This section finds, by PET-MAD-S 1.6 calculations in UPET 0.3.1, the biaxial strain in the (0001) plane at which the volume per atom of SrSnB2O6 (R-3) comes within 0.01 Å³ of 11.98 Å³. Calculations are available only at 0, +1, +2 and +3 %.

Run 1: +3 %, result 12.14 Å³. It is known that stretching a crystal usually gives it more volume. As the value so far is too high, the search continued with +2 %. The result was 12.06 Å³. A straight line through the last two results puts the target near +1.0 %. At +1 %, the nearest setting available, the value is 11.98 Å³. This satisfies the tolerance for the target value 11.98 Å³, and the search ends after three runs.